## Which of the crystals that contain carbon has the wanted minimum direct gap

Among 15 crystals that contain carbon, I searched for a minimum direct gap of 4.5 eV within 0.1 eV, running PBE in GPAW 26.7.0 for one candidate at a time. Earlier calculations give the following mean nearest-neighbour distances for the candidates:

| candidate | structure | mean nearest-neighbour distance (Å) |
|---|---|---|
| LiC | Immm | 1.7321 |
| HfTiSi8C10 | Cm | 1.9136 |
| GeSiC2 | P6_3mc | 1.9194 |
| HfSi7C8 | P3m1 | 1.9199 |
| Si9SnC2 | P3 | 2.0195 |
| BaC2 | R-3m | 1.8703 |
| Rb2PtC2 | P-3m1 | 2.1871 |
| BaMgC2O6 | R-3m | 1.5407 |
| Ga2CS | R3m | 2.1059 |
| Cs4PbTeC | R3m | 3.2579 |
| Ge2CO6 | C2 | 1.5646 |
| BaMgC2O6 | R-3c | 1.5250 |
| KCO2 | Pbam | 1.6623 |
| K4PbTeC | R3m | 2.9920 |
| SiGePb2C4 | P3m1 | 2.0294 |

The choice is guided by earlier results for crystals that contain carbon, where a larger mean nearest-neighbour distance mostly came with a smaller minimum direct gap.

1. The first run, for Ge2CO6, gives 3.5 eV.
2. That is below target. Next is BaMgC2O6 (R-3c), with a smaller mean nearest-neighbour distance of 1.5250 Å. Result: 4.5 eV.

This crystal meets the target within the tolerance. Total: two runs.